This search looks for the pressure that gives LiNbO3 (R-3c) a minimum direct gap of 3.254 eV, to within 0.005 eV. Each run is an LAK calculation in VASP 6.6.1. All structures were first relaxed with PBEsol. The values were then calculated on these structures. The possible settings are 0, 3, 6 and 9 GPa. Values between them were not calculated.

The first run, at 0 GPa, gives 3.155 eV. A result that is too low at an extreme setting leaves settings on one side only. The search therefore continued with 6 GPa. This run gave 3.223 eV. A straight line through the last two runs reaches the target at about 8.7 GPa. The nearest available setting is 9 GPa. It gives 3.254 eV. This is within the tolerance, and the search ended.